### Reaching a set mean nearest-neighbour distance in ZnReS4 (P2/m) by changing the pressure

Target: a mean nearest-neighbour distance of 2.2305 Å for ZnReS4 (P2/m), with a tolerance of 0.0040 Å. We vary the pressure and calculate each case with PBEsol in GPAW. Only 0, 3, 6, 9 and 12 GPa are possible settings for a run here.

The first calculation is at 12 GPa, and it gives 2.2150 Å. So far the result is too low. The physics helps here: pressure usually brings the atoms closer together. Following that, we run 6 GPa and obtain 2.2479 Å. A straight line through the last two runs reaches the target at about 9.2 GPa. The nearest available setting is 9 GPa, and it gives 2.2310 Å. That lands within the tolerance around the target 2.2305 Å, and we stop.